We look for the biaxial strain in the (001) plane that brings the volume per atom of Ti2SiGe (C2/m) to 15.66 Å³, within 0.03 Å³, using PET-MAD-S 1.6 calculations in UPET. Only the settings -1.2, 0, +1.2 and +2.4 % are available for runs.

Starting at 0 %, the result is 15.22 Å³.

So far the value is too low, and stretching a crystal usually gives it more volume. Hence the next run uses +1.2 %. Result: 15.43 Å³.

The last two runs give a linear estimate of about +2.5 %. At +2.4 %, the nearest available setting, the result is 15.64 Å³.

The target 15.66 Å³ is met within the tolerance, and the search ends.

All runs described above, in the order they were made:

```json
[
  {"strain (%)": 0, "volume per atom (Å³)": 15.22},
  {"strain (%)": 1.2, "volume per atom (Å³)": 15.43},
  {"strain (%)": 2.4, "volume per atom (Å³)": 15.64}
]
```